For NaInTe2 (I4/mcm), the lattice parameter a depends on the pressure. We look for the setting that gives 8.3730 Å, within 0.0100 Å, using r2SCAN in VASP 6.6.1. Only a fixed set of settings can be run: 0, 0.5, 1 and 2 GPa.

Our first run is at 0.5 GPa. It yields 8.3013 Å.

Here the result is too low. Since pressure usually shortens the lattice parameters, we can tell where to look rather than guess. The next run uses 0 GPa, and it yields 8.3714 Å. That is close enough to 8.3730 Å, and we can stop here.